**Memo: biaxial strain in the (0001) plane needed to reach a target mean nearest-neighbour distance for Zn5CdS6 (P3m1)**

To find the biaxial strain in the (0001) plane that brings the mean nearest-neighbour distance of Zn5CdS6 (P3m1) to 2.376 Å (within 0.001 Å), a series of PBE calculations was run in VASP 6.6.1. Only the following settings can be checked: 0, +1, +2 and +3 %.

Starting at 0 % yields 2.369 Å. So far the value is too low, and stretching a crystal usually moves its atoms apart. On that basis +1 % is next. Outcome: 2.373 Å. From the last two points, a linear estimate places the target at about +1.7 %. The run at +2 %, the closest setting, returns 2.376 Å. The result meets the target (2.376 Å) within tolerance. Search complete.